The task here is to find the share of B replaced by Ga at which BP (zinc blende) has a Young's modulus of 235.83 GPa, allowing 10.00 GPa either way. The calculations use PET-OMAD-S in UPET. The settings at which I am able to carry out runs are 0, 25, 50, 75 and 100 %.

At 50 % the calculation gives 175.76 GPa. Since the result lies below the target and one run says nothing about the direction, I add a run at 0 %, which gives 314.13 GPa. A straight line through the last two runs reaches the target at about 28 %. The nearest setting available is 25 %, which gives 232.70 GPa. This result lies within the tolerance of the target value, so no further run is needed.